# Tuning the pressure to reach a chosen mean nearest-neighbour distance in Al4In2Sb3N3 (P3m1)

The goal is a mean nearest-neighbour distance of 2.27 Å for Al4In2Sb3N3 (P3m1), within 0.01 Å. We look for the pressure that gives it. The runs use rVV10+SOC in the unnamed plane-wave code. Nothing between the listed points is computed. The available settings are 0, 2, 4 and 6 GPa.

First try: 0 GPa. That gives 2.33 Å. The value came out too high. What we know is that pressure usually brings the atoms closer together. So 2 GPa is the sensible next step. It gives 2.31 Å. The last two runs define a straight line. That line reaches the target around 6.0 GPa. So we go to 6 GPa, which gives 2.27 Å. This meets the target 2.27 Å within the tolerance. No more runs are needed.